This search looks for the biaxial strain in the (0001) plane that brings the density of ZrCo6Si3Ge3 (P-6m2) to 7.441 g/cm³ within 0.020 g/cm³. All runs use SevenNet-l3i5 in SevenNet 0.13.0. Only the settings -1, 0, +1 and +2 % were available for the runs.

At 0 %, the first run yields 7.543 g/cm³. It is known that stretching a crystal usually lowers its density. With the current value too high, this points to +1 %, and the result there is 7.430 g/cm³. Here the target of 7.441 g/cm³ is met within the tolerance, after two runs in total.